The aim is to find the biaxial strain in the (001) plane for which Pb3Te2S (I4/mmm) has a minimum direct gap of 0.310 eV, with a tolerance of 0.008 eV. Each run is a calculation with LDA in CP2K. The structures used here are not relaxed with the same method. They were relaxed earlier with r2SCAN. Calculations are available only at the following settings: -0.8, 0, +0.8 and +1.6 %.

At 0 %, the first run gives 0.253 eV. That is too low, and one run alone does not show which way to go, so a second run is made at +0.8 %. It gives 0.308 eV. That is close enough to the target of 0.310 eV, and the search ends after two runs.